The aim was to find the share of Te replaced by Se that brings the density of AlAgSiTe4 (I-4) to 4.924 g/cm³, within 0.030 g/cm³. The calculations used r2SCAN in the unnamed code. Runs can be performed at 0, 25, 50, 75 and 100 %, and at no other setting.

We started at 100 % and obtained 4.588 g/cm³. The search began at an extreme setting. That run gave a value below the target. All remaining candidates therefore lie on one side. The next run, at 50 %, gives 4.872 g/cm³.

The last step went the right way but not far enough, so the next run was at 0 %, further on. It gave 5.129 g/cm³. The runs at 0 % and 50 % enclose the target. The next run, at 25 %, gave 5.005 g/cm³. No available setting meets the tolerance. The results for 25 % and 50 %, two adjacent settings, lie on either side of 4.924 g/cm³. The better of these is 50 %, giving 4.872 g/cm³. Interpolating linearly between them, the target would be reached at about 40 %.